Let me now determine at which pressure the change in volume per atom of BiSbTe2O2 (Cmmm) equals -7.4 % to within 0.3 %. I calculate it with PET-OMat-S, running UPET. My calculations are limited to the following settings: 1.5, 3, 4.5 and 6 GPa.

To start, I take 3 GPa and get -4.4 %. Too high, then. I do not yet know which way to move, so I try 6 GPa, which gives -7.6 %. That is within the tolerance, so I stop here. An interpolation between the runs puts the exact value of -7.4 % at about 5.81 GPa.